### CoNiPt2 (Pmmm): volume per atom against biaxial strain in the (001) plane

For CoNiPt2 (Pmmm), the biaxial strain in the (001) plane is adjusted until the calculated volume per atom lies within 0.03 Å³ of 12.65 Å³. All runs use PBEsol in Quantum ESPRESSO 7.5. Calculations are available only at the following settings: -4.5, -3, -1.5 and 0 %.

The search begins at 0 %, where the value obtained is 12.87 Å³.

The setting -3 % is chosen next, since the value so far is too high and stretching a crystal usually gives it more volume. The calculation at -3 % gives 12.44 Å³.

Assuming a straight line through the last two results, the target lies near -1.5 %. The run is made at the closest available setting, -1.5 %, and gives 12.63 Å³.

The deviation from 12.65 Å³ is within the tolerance. The search is complete after three runs.